The aim of this search is to find which of 17 crystals that contain oxygen has a band gap of 5.912 eV, within 0.200 eV. The band gap is calculated with PBEsol in GPAW 26.7.0 for one candidate at a time. All structures entering these calculations had previously been relaxed with r2SCAN.

The table below lists the candidates together with their mean atomic mass, which is already known.

```
candidate   structure  mean atomic mass (u)
MgSnB2O6          R-3                    26
Mg3Zn2CdO6         Pm                    34
NaHSO4         P2_1/c                    17
HfTiO4       P2_12_12                    48
CaMg2CdO4          Cm                    33
AgReO4         I4_1/a                    60
ZrSi2GeO8          Pm                    29
ScTaO4         Cmc2_1                    48
TiWO5              Pm                    45
SrHfAl2O6      P4/mmm                    42
NbAlSi2O8       I-4m2                    25
GeO2           rutile                    35
SiO2           rutile                    20
TiAlBi2O6          R3                    59
CaSO4            Cmcm                    23
TiTaNb2O8          Pm                    45
SnSe2O6          Pa-3                    41
```

For crystals that contain oxygen, it is known from earlier results that the mean atomic mass and the band gap mostly move in opposite directions: those with a higher mean atomic mass tend to have a smaller band gap. This served as a guide in choosing.

As a starting point, SiO2 is calculated, giving a band gap of 5.263 eV. The value falls short of the target, and the search therefore moves to a lower mean atomic mass. For NaHSO4, with a mean atomic mass of 17 u, the result is 5.855 eV. The result agrees with the target of 5.912 eV within the tolerance, and the search among the crystals ends here.